Search over strain along [0001] under uniaxial stress for the electronic permittivity of SiSnC2 (P6_3mc)

For SiSnC2 (P6_3mc), the strain along [0001] under uniaxial stress giving an electronic permittivity of 8.439, within 0.008, was sought. The runs used PBE in the unnamed plane-wave code. Runs were available for -1.5, -1, -0.5 and 0 %, and only for these.

At 0 %, the starting point, the result was 8.455.

Next came -1 %, which gave 8.382. It was chosen because the first run, made at an extreme setting, had given a value that was too high, leaving settings on one side only.

The target lay between the results at -1 % and 0 %, so -0.5 %, between them, was run next. It gave 8.416.

The search ended without a setting within the tolerance. Settings -0.5 % and 0 %, which were neighbours, gave results on either side of 8.439. 0 % came closest with 8.455. Linear interpolation between them placed the target at about -0.21 %.